Biaxial strain in the (111) plane needed for the target band gap of AlSb (zinc blende)

This report tracks a search for the biaxial strain in the (111) plane that brings the band gap of AlSb (zinc blende) to 0.27 eV within 0.04 eV, using LDA in FLEUR. Relaxation of the structures was done earlier, with PBEsol. The available settings are limited to 0, +1.5, +3 and +4.5 %.

At 0 %, the first run gives 1.17 eV. Result of the first run: too high, at the end of the range of settings. The search therefore continues on the one remaining side, with +1.5 %, which gives 0.85 eV. By a straight line through the last two points, the target lies near +4.2 %. At +4.5 %, the closest available, the result is 0.29 eV. With 0.29 eV at +4.5 %, the target is met after three runs.